### Which biaxial strain in the (001) plane gives MnCoNiPd (Pmmm) the net spin moment per atom we want

What biaxial strain in the (001) plane puts the net spin moment per atom of MnCoNiPd (Pmmm) at 1.29 μB? Within 0.01 μB is good enough. We try settings one by one with PBEsol in GPAW 26.7.0. The choices are -1, -0.5, 0, +0.5 and +1 %. Those are the only settings we can run.

We start at +0.5 %. That gives 1.37 μB. That's too high. One run doesn't tell us which way to go. So we try +1 % next. It gives 1.38 μB. That moved us away from the target. So next is 0 %, on the other side. We get 1.34 μB. Draw a straight line through the last two runs. It hits the target at about -1.25 %. The nearest setting we can use is -1 %. There we get 1.29 μB. That is within the tolerance. We stop here.